This section searches for the pressure that brings the band gap of Mg3ZnO4 (R-3m) to 3.606 eV, within 0.020 eV. All runs use PBEsol in VASP. Our runs are limited to the settings 0, 3, 6 and 9 GPa.

We start at 3 GPa and obtain 3.383 eV. The value lies below the target. Since a single run does not tell us the direction, we try 6 GPa next and obtain 3.500 eV. The last two runs suggest, by a straight line, that the target lies at about 8.7 GPa. We therefore run at 9 GPa, the closest available choice, and get 3.610 eV. This lies within the tolerance of the target, so the search ends after three runs.